There are 9 crystals that contain nitrogen to choose from. We want one whose maximum zone-centre phonon frequency without LO shift is 831.79 cm⁻¹, within 10.00 cm⁻¹, and we calculate one candidate at a time with PBEsol in the unnamed plane-wave code. We start from values found in earlier calculations. The following table gives the mean nearest-neighbour distance for each candidate.

| candidate | mean nearest-neighbour distance (Å) |
|---|---|
| Nb2WCN2 (P3m1) | 2.19 |
| Mg2InN (R-3m) | 2.40 |
| ZrHf2NbN4 (P4/mmm) | 2.22 |
| WMo7N8 (P-6m2) | 2.14 |
| Ge3P2N2 (P2_1/m) | 1.99 |
| RuMo3N4 (P-6m2) | 2.10 |
| AlInC3N6 (R3c) | 1.38 |
| W2N (I4_1/amd) | 2.10 |
| Sc2GaIn2N5 (R3m) | 2.23 |

In earlier results for crystals that contain nitrogen, crystals with a larger mean nearest-neighbour distance mostly show a lower maximum zone-centre phonon frequency without LO shift. The choice of candidate follows this trend.

The first candidate is ZrHf2NbN4, which gives 592.72 cm⁻¹. Too low. To bring the value up, we move to a smaller mean nearest-neighbour distance. The next candidate is W2N with 2.10 Å, and it gives 653.14 cm⁻¹. That is too low, so next we pick a crystal with a smaller mean nearest-neighbour distance: Ge3P2N2, at 1.99 Å. It gives 834.63 cm⁻¹. That is close enough to 831.79 cm⁻¹, and the search ends with this crystal.